Using PW91 in GPAW, we calculate the effective hole mass of 8 crystals of space group P3m1 one after the other until one of them comes within 0.02 mₑ of 0.69 mₑ.

From earlier calculations, the minimum direct gap of each candidate is already known. The values are listed below.

```
candidate	minimum direct gap (eV)
YAl3Ga2N6	2.257
Mg4TeSeS2	1.434
ZrSiC2	0.808
ZnSn2SeS2	1.704
GaBP2	0.878
Ga4As3P	0.365
HfSiC2	0.963
YScAlN3	1.563
```

In crystals of space group P3m1, as earlier results show, the effective hole mass is mostly larger when the minimum direct gap is larger. This served as our guide in the search. For HfSiC2, the first candidate, the calculated effective hole mass is 0.88 mₑ. Since the value is too high, the next choice is Ga4As3P, with a smaller minimum direct gap of 0.365 eV. Its result is 0.08 mₑ. A straight-line estimate through the latest two results gives a minimum direct gap of about 0.821 eV. Of the candidates not yet calculated, ZrSiC2 lies nearest, at 0.808 eV, and yields 0.85 mₑ. It is worth recording how this search ended. The runs completed so far, read alongside the search rule, indicate that the crystal we are looking for should have a minimum direct gap between 0.365 eV and 0.808 eV. None of the remaining candidates lies in that window, so the search closes without a result. Of the crystals computed, ZrSiC2 came closest, with 0.85 mₑ.